### Searching crystals of the Cu3Au type for a target minimum optical phonon frequency

Which of these 10 crystals of the Cu3Au type has a minimum optical phonon frequency of 100.1 cm⁻¹, to within 2.0 cm⁻¹? We find out by calculating candidates one after another with r2SCAN in GPAW. The bulk modulus for each candidate is already known from earlier calculations:

| candidate | bulk modulus (GPa) |
|---|---|
| LiGa3 | 57.1 |
| YPd3 | 137.6 |
| LuGa3 | 79.4 |
| ZrZn3 | 106.2 |
| YGa3 | 74.7 |
| CuAu3 | 155.6 |
| YSn3 | 63.7 |
| NaPb3 | 37.4 |
| YIn3 | 61.9 |
| TaIr3 | 339.0 |

Within crystals of the Cu3Au type, the minimum optical phonon frequency is mostly higher when the bulk modulus is higher, based on earlier results. We lean on that here.

Starting with YIn3, we get a minimum optical phonon frequency of 92.5 cm⁻¹. Below target, so on to LuGa3, where the bulk modulus is higher (79.4 GPa). It gives 100.6 cm⁻¹. The search is done, since this crystal is the match. Total: two runs.